Searching crystals that contain scandium for a target band gap

The task is to find, among 15 crystals that contain scandium, one with a band gap of 1.90 eV within 0.10 eV. Candidates are calculated one after another using PBEsol in CP2K.

For each candidate the volume per atom is known from earlier work, and the values are shown below.

| candidate | structure | volume per atom (Å³) |
|---|---|---|
| Sc2TaNbO8 | P2 | 11.530 |
| ScCoTeSe | P3m1 | 18.857 |
| ScGe | Cmcm | 18.858 |
| YScO3 | P3m1 | 12.148 |
| ScAlO3 | R-3 | 9.811 |
| LaScGa2O6 | P4/mmm | 11.169 |
| Ca2ScTaO6 | P4/mmm | 12.725 |
| Sc6CoTe2 | P-62m | 20.979 |
| Sc2AlInN4 | I-4m2 | 11.055 |
| ScTlSe2 | R-3m | 25.409 |
| MgSc2C2 | P-3m1 | 13.165 |
| ScVPt2 | Amm2 | 15.753 |
| ScCu | CsCl type | 16.568 |
| ScNiBi | half-Heusler | 20.013 |
| ScHfW2Mo2 | Imm2 | 17.823 |

In earlier results for crystals that contain scandium, crystals with a larger volume per atom have usually had a smaller band gap. The search makes use of this trend.

We start with ScCu. Its band gap is calculated to be 0.00 eV.

Too low. A smaller volume per atom should help, so LaScGa2O6 is next, with a volume per atom of 11.169 Å³. It gives 1.81 eV.

The target of 1.90 eV is met within the tolerance, so this is the crystal we wanted.